Calculations with MACE-MPA-0 in MACE are used to search 14 lead-doped crystals for one whose substitution energy comes to 7.413 eV, allowing a deviation of 0.300 eV, with one candidate calculated at a time.

For each of the candidates, the distance to the site's neighbours is known from previous calculations, as summarised in the table that follows.

```json
[
  {"candidate": "Al2GaInSb4", "crystal structure": "Cm", "defect": "Pb-doped, cell of 32 atoms", "mean distance to neighbours (Å)": 2.931},
  {"candidate": "CaAl2Si2", "crystal structure": "P-3m1", "defect": "Pb-doped, cell of 30 atoms", "mean distance to neighbours (Å)": 2.716},
  {"candidate": "ScTaO4", "crystal structure": "P2/c", "defect": "Pb-doped, cell of 24 atoms", "mean distance to neighbours (Å)": 2.310},
  {"candidate": "Sc3In2N5", "crystal structure": "C2/m", "defect": "Pb-doped, cell of 30 atoms", "mean distance to neighbours (Å)": 2.412},
  {"candidate": "HgS", "crystal structure": "zinc blende", "defect": "Pb-doped, cell of 32 atoms", "mean distance to neighbours (Å)": 2.811},
  {"candidate": "InAs", "crystal structure": "rock salt", "defect": "Pb-doped, cell of 32 atoms", "mean distance to neighbours (Å)": 2.961},
  {"candidate": "GaInSeS", "crystal structure": "–", "defect": "Pb-doped, sheet, cell of 36 atoms", "mean distance to neighbours (Å)": 2.671},
  {"candidate": "LaAlSi", "crystal structure": "I4_1md", "defect": "Pb-doped, cell of 30 atoms", "mean distance to neighbours (Å)": 2.662},
  {"candidate": "SiO2", "crystal structure": "P3_221", "defect": "Pb-doped, cell of 27 atoms", "mean distance to neighbours (Å)": 2.042},
  {"candidate": "Lu3GaO6", "crystal structure": "R-3", "defect": "Pb-doped, cell of 40 atoms", "mean distance to neighbours (Å)": 2.185},
  {"candidate": "LiCdC12", "crystal structure": "P6/mmm", "defect": "Pb-doped, cell of 56 atoms", "mean distance to neighbours (Å)": 3.595},
  {"candidate": "Ga4Se3S", "crystal structure": "–", "defect": "Pb-doped, sheet, cell of 32 atoms", "mean distance to neighbours (Å)": 2.735},
  {"candidate": "Zn2AlCuSe4", "crystal structure": "I-42m", "defect": "Pb-doped, cell of 32 atoms", "mean distance to neighbours (Å)": 2.824},
  {"candidate": "BaIn2O4", "crystal structure": "P2_1/m", "defect": "Pb-doped, cell of 28 atoms", "mean distance to neighbours (Å)": 2.358}
]
```

Among lead-doped crystals, a larger distance to the site's neighbours has mostly gone together with a lower substitution energy in earlier results, which provides a guide for the search.

For the first candidate, Pb-doped InAs, the result is 0.225 eV.

This falls short of the target, and the search therefore turns to a crystal with a smaller distance to the site's neighbours, namely Pb-doped Lu3GaO6 (2.185 Å). Its result is 3.936 eV.

Since this is too low, a crystal with a smaller distance to the site's neighbours is taken next: Pb-doped SiO2, with a distance to the site's neighbours of 2.042 Å, which gives 7.580 eV.

This crystal is therefore the one that was sought, and the search ends here.